The search described here concerns the pressure at which the lattice parameter a of VSnS4 (Cmmm) attains 7.97 Å, allowing a deviation of 0.01 Å. It relies on calculations with PBEsol, run in GPAW. Calculations can be performed only at the following settings: 0, 0.5, 1, 1.5 and 2 GPa.

An initial calculation at 0 GPa yields 8.05 Å. The result so far is too high. The relation that pressure usually shortens the lattice parameters determines the side on which the search continues, and the calculation at 1 GPa yields 8.01 Å.

According to a linear estimate from the last two runs, the target lies at about 2.00 GPa. The calculation is carried out at 2 GPa, the nearest available setting, and produces 7.97 Å. The value falls within the accepted tolerance, which brings the search to an end after three runs.

The table that follows lists each run in the order in which it was made.

| pressure (GPa) | a (Å) |
|---|---|
| 0 | 8.05 |
| 1 | 8.01 |
| 2 | 7.97 |